Target: a band gap of 2.477 eV within 0.060 eV, among 8 crystals that contain selenium. Each candidate is calculated in turn with MVS in VASP 6.6.1. Geometries come from a relaxation with HSE06. The candidates with their known mean atomic mass:

```json
[
  {"candidate": "Ag2HgSiTe3Se (Cm)", "mean atomic mass (u)": 113},
  {"candidate": "Zn2SeO (P-4m2)", "mean atomic mass (u)": 56},
  {"candidate": "Zn2TeSe (P-4m2)", "mean atomic mass (u)": 84},
  {"candidate": "Cu4Se3C4SN4 (R3m)", "mean atomic mass (u)": 39},
  {"candidate": "Zn2SeS (P-4m2)", "mean atomic mass (u)": 60},
  {"candidate": "GaCuSe2 (I-42d)", "mean atomic mass (u)": 73},
  {"candidate": "ScInSe2 (R3m)", "mean atomic mass (u)": 79},
  {"candidate": "GeSe2 (I-42d)", "mean atomic mass (u)": 77}
]
```

In earlier results for crystals that contain selenium, mean atomic masses and band gaps mostly move in opposite directions: a higher mean atomic mass usually means a smaller band gap. This guides the choice.

Starting with GeSe2: band gap 2.562 eV. Above the target, so a higher mean atomic mass is tried next. Zn2TeSe, at 84 u, gives 2.506 eV. Close enough to 2.477 eV, so this is the crystal sought.